Crystals that contain lead screened for a prescribed shear modulus

The aim is to identify which of 14 crystals that contain lead has a shear modulus of 21.98 GPa within 3.00 GPa. Candidates are calculated one after another with MACE-MPA-0 in MACE.

The following table lists the volume per atom of every candidate, as known from earlier calculations.

\begin{tabular}{lrr}
\hline
candidate & structure & volume per atom (Å³) \\
\hline
Mg3PbS4 & Pm-3m & 20.7 \\
Pb4SeS3 & Pm-3m & 28.1 \\
TiNi4PbO8 & F-43m & 11.3 \\
Ti4Pt4SnPb3 & P-43m & 21.0 \\
ZrHfSnPb3O9 & Cm & 14.8 \\
Ta2PbO6 & R3 & 14.0 \\
ThPbI2Br4 & Cc & 42.8 \\
La2SnPbO6 & R-3 & 16.7 \\
Li9Pb4 & P6\_3/mmc & 20.5 \\
GeSn2Pb3 & Cm & 36.7 \\
AlPb2SbO6 & P4/mmm & 12.7 \\
Sn3PbS4 & R-3m & 25.6 \\
SrTi2PbO6 & Cmcm & 12.4 \\
BaPbO2 & P4/mmm & 20.1 \\
\hline
\end{tabular}

In earlier results for crystals that contain lead, the shear modulus is mostly lower when the volume per atom is larger. The selection of candidates is based on this.

1. As the first candidate, Ti4Pt4SnPb3 is calculated, and its shear modulus comes out as 37.69 GPa.
2. A larger volume per atom is sought in the next candidate because the last result lies above the target. This leads to Sn3PbS4, with 25.6 Å³, which gives 21.87 GPa.

This crystal is therefore accepted as the one looked for, and the search is concluded.